### Biaxial strain in the (010) plane as a route to a target volume per atom in HfWO4 (Pc)

The aim is to find the biaxial strain in the (010) plane at which HfWO4 (Pc) has a volume per atom of 11.08 Å³, within 0.02 Å³. Each run is a PET-MAD-S 1.6 calculation in UPET 0.3.1. A run can be set up at -1.6, -0.8, 0, +0.8 and +1.6 %, but not at any other setting.

The search starts at 0 %. The result is 10.94 Å³. So far the result is too low. It is known that stretching a crystal usually gives it more volume. This points to +1.6 % as the next setting, which gives 11.12 Å³.

The target lies between the results at 0 % and +1.6 %, so the next run is at +0.8 %, between them. It gives 11.03 Å³. The search ends without a match. Between +0.8 % and +1.6 %, two adjacent settings, the result passes 11.08 Å³, yet neither lands within the tolerance. +1.6 % comes closest, giving 11.12 Å³. Interpolating linearly between them gives a setting of about +1.24 %.